**Finding the shear strain between [1-100] and [0001] that gives K4BeAsP (R3m) a target mean nearest-neighbour distance**

At which shear strain between [1-100] and [0001] does the mean nearest-neighbour distance of K4BeAsP (R3m) come to 2.754 Å, within 0.001 Å? To answer this, PET-MAD-S 1.6 calculations are run in UPET at several settings. The set of settings for which runs can be carried out is fixed to 0, +1.12, +2.25 and +3.38 %.

At 0 %, the first calculation gives 2.764 Å. The first run used the setting at one end of the available range, and its result was too high. Only settings on one side of it remain, so the next run uses +1.12 %, which gives 2.760 Å. The direction was right, and the next run goes further along it, to +2.25 %. The result there is 2.757 Å. From the last two runs, a linear estimate puts the target at about +3.4 %. The run is made at +3.38 %, the nearest available setting, and gives 2.754 Å. The search is complete after four runs, because this value is within the tolerance.

Each run mentioned above is summarised in the table that follows, in the order it was made.

```
strain (%)  mean nearest-neighbour distance (Å)
0                                         2.764
1.12                                      2.760
2.25                                      2.757
3.38                                      2.754
```